Search among crystals that contain molybdenum for a given minimum direct gap

Which of 14 crystals that contain molybdenum has a minimum direct gap within 0.04 eV of 1.55 eV? Candidates are calculated one by one with LDA in VASP 6.6.1. Geometries come from a prior relaxation with rev-vdW-DF2.

Known values of mean atomic mass for all candidates are listed here.

```json
[
  {"candidate": "MoSiH4N2 (Amm2)", "mean atomic mass (u)": 19.5},
  {"candidate": "W3MoTe8 (P-6m2)", "mean atomic mass (u)": 139.0},
  {"candidate": "WMo3Te6Se2 (P3m1)", "mean atomic mass (u)": 116.3},
  {"candidate": "MoTeSe (P3m1)", "mean atomic mass (u)": 100.8},
  {"candidate": "MoSe2 (P6_3/mmc)", "mean atomic mass (u)": 84.6},
  {"candidate": "WMo3Se8 (Pmm2)", "mean atomic mass (u)": 92.0},
  {"candidate": "WMoTe4 (Cm)", "mean atomic mass (u)": 131.7},
  {"candidate": "Mo2Te3Se (P-6m2)", "mean atomic mass (u)": 108.9},
  {"candidate": "MoTe2 (P6_3/mmc)", "mean atomic mass (u)": 117.0},
  {"candidate": "WMoTe4 (C2/m)", "mean atomic mass (u)": 131.7},
  {"candidate": "W3MoS8 (P-6m2)", "mean atomic mass (u)": 75.3},
  {"candidate": "WMo3Te8 (Pmm2)", "mean atomic mass (u)": 124.4},
  {"candidate": "W3MoSe8 (P-6m2)", "mean atomic mass (u)": 106.6},
  {"candidate": "W3MoTeSe7 (P3m1)", "mean atomic mass (u)": 110.7}
]
```

The candidates are crystals that contain molybdenum. For such crystals that contain molybdenum, earlier results link a higher mean atomic mass with a smaller minimum direct gap in most cases. The choice relies on this link.

1. The first calculation, for WMoTe4 (C2/m), yields a minimum direct gap of 0.97 eV.
2. The value falls short of the target, so the search moves to a lower mean atomic mass. W3MoS8, at 75.3 u, gives 1.47 eV.
3. Since the value is below the target, a crystal with a lower mean atomic mass is chosen next. This is MoSiH4N2 (19.5 u), which gives 1.56 eV.

With this result the target of 1.55 eV is met, and the search stops after three runs.